### Pressure and the band gap of BN (P6_3/mmc)

At which pressure does the band gap of BN (P6_3/mmc) reach 4.5 eV, within 0.1 eV? G0W0@LDA calculations in ABINIT 10.8.3 answer this. All crystal structures are those relaxed with rev-vdW-DF2 before the present runs. The entries for this crystal cover 0, 1.5, 3 and 6 GPa and no other settings.

A first calculation at 6 GPa yields 4.2 eV.

Because the first run, at the end of the range, gave too low a value, all remaining candidates lie on one side. The next is 1.5 GPa, with a result of 4.7 eV.

A straight line through the last two runs reaches the target at about 3.3 GPa. The nearest available setting, 3 GPa, gives 4.5 eV.

This satisfies the tolerance. No more settings are tried.